Searching crystals that contain tantalum for a target formation energy

Out of 10 crystals that contain tantalum, we look for one with a formation energy of -0.632 eV/atom, within 0.040 eV/atom, and compute the formation energy one candidate at a time with r2SCAN+SOC in the unnamed plane-wave code.

The table below collects the mean nearest-neighbour distance of each candidate, as earlier calculations give it.

| candidate | structure | mean nearest-neighbour distance (Å) |
|---|---|---|
| HfTaMo4 | Cmmm | 2.74 |
| Ta2V | I4/mmm | 2.73 |
| TaAg2Pt2 | Cm | 2.74 |
| TaNbP2 | Pmma | 2.53 |
| TaNbN2 | P-6 | 2.09 |
| TaAlMoC | P6_3mc | 2.29 |
| Ta2NbCN2 | Pm | 2.09 |
| TaMo7 | P4/mmm | 2.74 |
| ZrTa | Cmmm | 2.94 |
| Ti2Ta2CN | P3m1 | 2.14 |

Here the mean nearest-neighbour distance helps us. For crystals that contain tantalum, earlier results show that a larger mean nearest-neighbour distance mostly means a higher formation energy, so we pick candidates accordingly. We start with HfTaMo4, and its formation energy comes out at -0.145 eV/atom. That is too high, so we pick a crystal with a smaller mean nearest-neighbour distance: TaNbP2, at 2.53 Å, which gives -0.627 eV/atom. This crystal meets -0.632 eV/atom, and we need to look no further.